Selecting among crystals that contain gallium by effective hole mass

Among 9 crystals that contain gallium, we searched for one with an effective hole mass of 0.16 mₑ, within 0.01 mₑ, calculating the effective hole mass with HISS+SOC in the unnamed code for one candidate at a time.

The following table lists the candidates together with their band gap, taken from earlier calculations.

| candidate | structure | band gap (eV) |
|---|---|---|
| Al3Ga2InSb6 | P3m1 | 0.65 |
| Al5Ga2InSb4As4 | P1 | 0.75 |
| LiGaSe2 | I-42d | 3.59 |
| Li2Ga2SeS3 | C2 | 4.49 |
| Li2Ga2Se3S | C2 | 3.86 |
| LiGaSeS | I2_12_12_1 | 4.19 |
| Al5GaIn2Sb4As4 | P1 | 0.78 |
| Ga5As4P | Imm2 | 2.02 |
| Al3Ga2InP6 | P3m1 | 2.19 |

Earlier results for crystals that contain gallium showed that those with a larger band gap mostly had a larger effective hole mass. This trend guided the choice of candidates.

We began with LiGaSe2, which gave 0.45 mₑ. The value lay above the target, and the search moved to a smaller band gap. The candidate Al5GaIn2Sb4As4, with a band gap of 0.78 eV, gave 0.21 mₑ. The result exceeded the target, so a candidate with a smaller band gap was calculated next. For Al3Ga2InSb6, with 0.65 eV, the result was 0.17 mₑ. This crystal was accordingly the one sought, and no further candidates were examined after three runs.